At which strain along [010] under uniaxial stress does the minimum direct gap of BaHf2O5 (C2/m) come to 3.618 eV, within 0.010 eV? I used PBEsol calculations in VASP to find out. My runs can be set up at 0, +0.75, +1.5 and +2.25 % and nowhere else.

The first run, at 0 %, gives 3.788 eV.

My first run used a setting at one end of the range, and its value came out too high. That leaves only the settings on one side, so I ran +1.5 % next. It gives 3.649 eV.

The last step went the right way but not far enough, so I ran +2.25 %, further on. It gives 3.597 eV.

The search ends here without a match. +1.5 % and +2.25 % are neighbours among the available settings, and 3.618 eV lies between their results. Neither result is within the tolerance. Of the two, +2.25 % comes closest with 3.597 eV. A linear interpolation places the target at about +1.95 %.